The question was which of 15 crystals of space group P-3m1 reaches a volume per atom of 12.172 Å³ within 0.700 Å³, and we answered it by calculating one candidate at a time with PET-MAD-S 1.6 in UPET 0.3.1.

The mean atomic mass, already known for every candidate, is listed below.

| candidate | mean atomic mass (u) |
|---|---|
| In2S3 | 65 |
| WMo2S9 | 55 |
| Zr4Mo2BN | 73 |
| Ba2NbSbSe6 | 96 |
| CaMg2Sb2 | 66 |
| K2PdC2 | 42 |
| SnPb2Se3 | 128 |
| Al2CuPd | 56 |
| ZnBe2N2 | 22 |
| Sc3CuRu2 | 67 |
| Zn2Cu3Pd | 71 |
| Cs2LiGaF6 | 46 |
| Mg2CdBi2 | 116 |
| In6Au2Sn | 134 |
| ZrAl4C4 | 27 |

In earlier results for crystals of space group P-3m1, the volume per atom was mostly larger where the mean atomic mass was higher. The search uses this as a guide.

1. We started with In2S3, which gives 23.140 Å³.
2. The value is above the target, and the next candidate therefore has a lower mean atomic mass. For ZrAl4C4, with 27 u, the result is 11.849 Å³.

The target, 12.172 Å³, is thus matched within the tolerance, and the search ends with this crystal after two runs.